Which share of Sc replaced by Al puts the lattice parameter c of Sc3InN4 (Pmmm) at 5.9500 Å, allowing 0.0200 Å either way? Runs with LDA in the unnamed plane-wave code provide the answer. The calculations could be run only at 0, 33.3, 66.7 and 100 %.

A first run at 66.7 % returns 6.0785 Å. The value is too high. One run cannot tell us the direction, so we try 0 % next. The result is 6.3077 Å. Wrong direction, then. The search switches to the other side, at 100 %, which yields 5.9568 Å. It lies within the tolerance of the target. No further run is needed.